### Biaxial strain in the (0001) plane needed for a target density in W4Mo (R-3m)

The biaxial strain in the (0001) plane giving W4Mo (R-3m) a density of 17.588 g/cm³ (within 0.030 g/cm³) is sought. Each run uses EAM in LAMMPS 22 Jul 2025. Runs are available only at -1, 0, +1 and +2 %.

At +1 %: 17.169 g/cm³. -1 % was chosen next because stretching a crystal usually lowers its density and the value so far is too low. It gives 17.586 g/cm³. The result is close enough to 17.588 g/cm³. Search ends.